The aim is to find, among 8 crystals of space group Fm-3m that contain copper, a crystal whose transverse speed of sound is 1.936 km/s, to within 0.010 km/s. Candidates are calculated one after the other using EAM in LAMMPS. Here are the candidates together with their volume per atom, as found in earlier calculations.

<table>
<tr><th>candidate</th><th>volume per atom (Å³)</th></tr>
<tr><td>Cu6AuPt</td><td>12.38</td></tr>
<tr><td>Cu7Pd</td><td>12.25</td></tr>
<tr><td>Cu6AuPd</td><td>12.92</td></tr>
<tr><td>Ni7Cu</td><td>11.01</td></tr>
<tr><td>Cu7Au</td><td>12.51</td></tr>
<tr><td>CuAu7</td><td>16.38</td></tr>
<tr><td>CuPt7</td><td>14.48</td></tr>
<tr><td>Fe7Cu</td><td>11.94</td></tr>
</table>

The choice here is guided by earlier results for crystals of space group Fm-3m that contain copper, where a larger volume per atom has mostly come with a lower transverse speed of sound.

The first crystal calculated is Cu7Au. Its transverse speed of sound is 1.582 km/s. Too low. Moving to a smaller volume per atom, the next choice is Ni7Cu (11.01 Å³), which yields 3.069 km/s. From a straight line through the last two points, the target corresponds to a volume per atom of roughly 12.15 Å³. Among the remaining crystals, Cu7Pd with 12.25 Å³ comes closest. It gives 1.942 km/s. So this is the crystal in question, and the search stops after three runs.